At which biaxial strain in the (10-10) plane does the mean nearest-neighbour distance of NbVPC (P-6m2) reach 2.1988 Å, within 0.0020 Å? This is answered by calculations with PET-MAD-S 1.6 in UPET 0.3.1. The possible settings for a run are limited to -2.4, -1.6, -0.8 and 0 %, so the answer has to be found among these values.

The first run, at 0 %, gives 2.2326 Å. The value so far is too high. Since stretching a crystal usually moves its atoms apart, the next run moves to −1.6 %, which gives 2.2096 Å. A straight line through the last two runs reaches the target at about −2.35 %. The nearest available setting is −2.4 %, which gives 2.1983 Å. With this the target of 2.1988 Å is met within the tolerance, and the search is complete.